**Picking a crystal from crystals of four elements by its longitudinal speed of sound**

This search aims to find which of 11 crystals of four elements reaches a longitudinal speed of sound of 4.30 km/s, to within 0.20 km/s. The calculations use PBEsol in VASP 6.6.1, one crystal after another. The table below gathers the volume per atom of each candidate, taken from earlier calculations.

| candidate | structure | volume per atom (Å³) |
|---|---|---|
| MgCdSeS | Cm | 25.4 |
| Li4ZnCd3As4 | P-43m | 19.4 |
| Al2B2AsP3 | Amm2 | 16.3 |
| Ga4Te2Se3S | Cm | 27.4 |
| Cs2NaYCl6 | Fm-3m | 30.3 |
| ZrHf2CN2 | I4mm | 11.8 |
| ScAl2GaN4 | P2/m | 9.3 |
| LaY2Cu3O6 | C2/m | 15.9 |
| Ba2ZrPbO6 | Fm-3m | 15.2 |
| Ba4Sr2H3N3 | C2/m | 20.8 |
| BaZr2PbO6 | Pmm2 | 14.6 |

Past results for crystals of four elements suggest that a larger volume per atom mostly comes with a lower longitudinal speed of sound. The search leans on that tendency when picking candidates.

1. For Al2B2AsP3, the first crystal tried, the result is 8.11 km/s.
2. That is too high, so the next candidate should have a larger volume per atom: Ga4Te2Se3S, with 27.4 Å³. It gives 3.12 km/s.
3. Following a straight line through the last two points leads to a volume per atom of about 24.8 Å³. The best match left is MgCdSeS, with 25.4 Å³, and the calculation returns 4.30 km/s.

That falls inside the tolerance, so this is the crystal the search set out to find.